**Finding a crystal with a chosen longitudinal speed of sound among crystals of three elements**

Which of 11 crystals of three elements has a longitudinal speed of sound of 3.04 km/s, within 0.20 km/s? To find out, we calculate the longitudinal speed of sound of one candidate after another with PBEsol in the unnamed plane-wave code. The table below gives the mean nearest-neighbour distance of the candidates, as obtained in earlier calculations.

| candidate | structure | mean nearest-neighbour distance (Å) |
|---|---|---|
| TaVC | P3m1 | 2.08 |
| ZrNb3N4 | Pmm2 | 2.19 |
| Na4HgAs2 | R-3m | 2.77 |
| YHf2B6 | R-3m | 2.06 |
| ZnHg3Se4 | Cm | 2.55 |
| TiAlN2 | P-4m2 | 1.93 |
| AuPd2Sn | P3m1 | 2.72 |
| ZrTaCu2 | P-6m2 | 2.76 |
| Mo2AsP | P-6m2 | 2.46 |
| In6As5N | P31m | 2.43 |
| Y3InO6 | Pc | 2.19 |

In earlier results for crystals of three elements, crystals with a larger mean nearest-neighbour distance were mostly found to have a lower longitudinal speed of sound. This is taken into account when selecting the next candidate.

For Mo2AsP, the first crystal calculated, the result is 6.88 km/s.

The result lies above the target. We therefore move to a larger mean nearest-neighbour distance and calculate Na4HgAs2 (2.77 Å), which yields 3.10 km/s.

The search is complete after two runs, with this crystal as the result.